# The band gap of Al2In3As5 (R3m) as a function of biaxial strain in the (0001) plane

Calculations with r2SCAN, run in VASP 6.6.1, were set up to find the biaxial strain in the (0001) plane at which the band gap of Al2In3As5 (R3m) reached 0.685 eV, give or take 0.005 eV. Only a fixed set of settings was available for the simulations: -1, 0, +1 and +2 %.

Starting at 0 %, the calculation returned 0.718 eV. The value was above the target, but one run gave no direction, so the next was made at -1 %, giving 0.731 eV. Drawing a straight line through the two latest results suggested about +2.5 %. The nearest setting, +2 %, gave 0.634 eV. Since 0 % and +2 % bracketed the target, +1 % was tried next and gave 0.683 eV. The value was within the tolerance of the target, which ended the search after four runs. An interpolation between the runs put the exact value of 0.685 eV at about +0.94 %.

All of these runs are collected in the following table, in the order they were carried out.

```
strain (%)  band gap (eV)
0                   0.718
-1                  0.731
2                   0.634
1                   0.683
```